This search varies the biaxial strain in the (001) plane for Sr3Hf2O7 (I4/mmm) until its in-plane stress comes within 0.50 GPa of −2.79 GPa. Each run uses r2SCAN in the unnamed plane-wave code. Runs are possible only at -1.6, -0.8, +0.8 and +1.6 %.

Starting at +0.8 %, the calculation returns 2.52 GPa. Because more stretching needs more tensile stress, a value that is too high calls for a step toward −0.8 %. That run yields −2.75 GPa. This meets the target of −2.79 GPa within the tolerance, and the search stops.